## Adjusting share of Zn replaced by Hg to reach a target density in ZnS (zinc blende)

At which share of Zn replaced by Hg does ZnS (zinc blende) have a density of 7.2 g/cm³, to within 0.2 g/cm³? Calculations with MACE-MPA-0 in MACE are used to answer this. We can run the calculations at 0, 25, 50, 75 and 100 %, and at no other settings.

The search begins at 0 %, which gives 4.0 g/cm³. Too low at the extreme setting means the remaining settings are all on one side. The next run uses 50 % and returns 5.9 g/cm³. Following a linear estimate from the last two results, the target lies near 84 %, so the next run is at 75 %. It gives 6.6 g/cm³. A straight line through the last two runs reaches the target at about 96 %. The nearest available setting is 100 %, which gives 7.1 g/cm³. With this result inside the tolerance, no further runs are needed.